We look among 12 crystals of space group I4mm for one whose formation energy equals -0.49 eV/atom to within 0.07 eV/atom. Each candidate in turn receives a rev-vdW-DF2 calculation in VASP 6.6.1.

The following table gives, for every candidate, the mean nearest-neighbour distance known from earlier calculations.

```
candidate,mean nearest-neighbour distance (Å)
InAgSi,2.872
SnPb3O4,2.267
CuPb3O4,2.099
CdGe2SnO4,2.095
LaAl3Cu,2.599
Hg2ICl,2.600
MgGe3O4,2.018
InCuSi,2.664
InAuSi,2.827
InCuSn,2.863
LaAl3Pd,2.641
La4Sn3PbO4,2.636
```

Earlier results for crystals of space group I4mm show that those with a larger mean nearest-neighbour distance mostly have a higher formation energy. This guides the choice of candidates.

The first candidate is MgGe3O4, and its formation energy comes out as -1.53 eV/atom.

Too low a value calls for a larger mean nearest-neighbour distance. With 2.267 Å, SnPb3O4 fits, and its calculation yields -1.31 eV/atom.

This result is too low, so we turn to a crystal with a larger mean nearest-neighbour distance: LaAl3Cu, whose mean nearest-neighbour distance is 2.599 Å. It gives -0.50 eV/atom.

The crystal therefore satisfies the condition, and the search stops here.